**Finding the biaxial strain in its plane that gives TiGePTe2 (single layer) a wanted minimum optical phonon frequency**

We determine the biaxial strain in its plane for which the minimum optical phonon frequency of TiGePTe2 (single layer) equals 54.3 cm⁻¹ within 0.5 cm⁻¹, and we do so by running PBEsol calculations in the unnamed plane-wave code. The calculations are possible at -2, -1, 0, +1 and +2 % and at no other setting.

We start at +2 % and obtain 45.0 cm⁻¹. I start at one end of the range, and the result falls short. This leaves settings on one side only. With +1 %, the value becomes 48.5 cm⁻¹.

A straight line through the last two runs reaches the target at about -0.7 %. The nearest available setting is -1 %, which gives 53.2 cm⁻¹. We are moving the right way but have not yet reached the target, so we continue to -2 % and obtain 54.5 cm⁻¹. The run at -2 % gives 54.5 cm⁻¹ and so meets the target. In all, we make four runs.

To keep track of the steps, the table below sets out every run in the order in which it happens.

| strain (%) | min. optical phonon at Γ (cm⁻¹) |
|---|---|
| 2 | 45.0 |
| 1 | 48.5 |
| -1 | 53.2 |
| -2 | 54.5 |